The aim is to find the biaxial strain in the (0001) plane at which the minimum direct gap of AlGaInP3 (P3m1) reaches 1.365 eV, within 0.020 eV. Calculations with r2SCAN in the unnamed code answer this. The calculations are available only at the following settings: -2, -1, 0, +1 and +2 %.

A first calculation is made at 0 %. It yields 1.533 eV.

The result lies above the target. To find the direction, a second run follows at -2 %, giving 1.671 eV.

Drawing a straight line through the last two points places the target near +2.4 %. At +2 %, the nearest setting, the result is 1.353 eV.

This value is within the tolerance. The search ends after three runs.